Search among films with (010) faces for a target density of states near the Fermi level

Among 12 films with (010) faces, one with a density of states near the Fermi level of 0.554 states/eV per atom, within 0.030 states/eV per atom, was sought. Each candidate was calculated in turn with PBEsol in Quantum ESPRESSO. The table below lists the mean nearest-neighbour distance of the candidates, taken from earlier calculations.

```json
[
  {"candidate": "HfTaSi(010)", "crystal structure": "Ima2", "film": "12.6 Å", "mean nearest-neighbour distance (Å)": 2.61},
  {"candidate": "TaNbN2(010)", "crystal structure": "Pmm2", "film": "7.3 Å", "mean nearest-neighbour distance (Å)": 2.13},
  {"candidate": "SrCaNi4As4(010)", "crystal structure": "C2/m", "film": "8.2 Å", "mean nearest-neighbour distance (Å)": 2.43},
  {"candidate": "Ni2SiGe(010)", "crystal structure": "Pmc2_1", "film": "17.0 Å", "mean nearest-neighbour distance (Å)": 2.28},
  {"candidate": "FeCoNi(010)", "crystal structure": "Imm2", "film": "8.8 Å", "mean nearest-neighbour distance (Å)": 2.43},
  {"candidate": "HfTiN2(010)", "crystal structure": "Pmmn", "film": "4.4 Å", "mean nearest-neighbour distance (Å)": 2.11},
  {"candidate": "ZrTiN2(010)", "crystal structure": "Pmmn", "film": "6.6 Å", "mean nearest-neighbour distance (Å)": 2.11},
  {"candidate": "TiMo2(010)", "crystal structure": "P2_1/m", "film": "8.8 Å", "mean nearest-neighbour distance (Å)": 2.60},
  {"candidate": "ZrHfCN(010)", "crystal structure": "P2_1/m", "film": "8.1 Å", "mean nearest-neighbour distance (Å)": 2.18},
  {"candidate": "Co2W2BP(010)", "crystal structure": "Pmn2_1", "film": "17.5 Å", "mean nearest-neighbour distance (Å)": 2.22},
  {"candidate": "Nb2WMo(010)", "crystal structure": "Cmmm", "film": "4.5 Å", "mean nearest-neighbour distance (Å)": 2.62},
  {"candidate": "Zr2NbCN2(010)", "crystal structure": "Imm2", "film": "9.1 Å", "mean nearest-neighbour distance (Å)": 2.17}
]
```

In earlier results for films with (010) faces, those with a larger mean nearest-neighbour distance mostly also had a higher density of states near the Fermi level, and this trend guided the search.

The search began with ZrHfCN(010), whose density of states near the Fermi level came out as 0.260 states/eV per atom.

To raise the value, a larger mean nearest-neighbour distance was needed. SrCaNi4As4(010), with a mean nearest-neighbour distance of 2.43 Å, came next and gave 0.574 states/eV per atom.

With this, the crystal matching 0.554 states/eV per atom had been found, after two runs.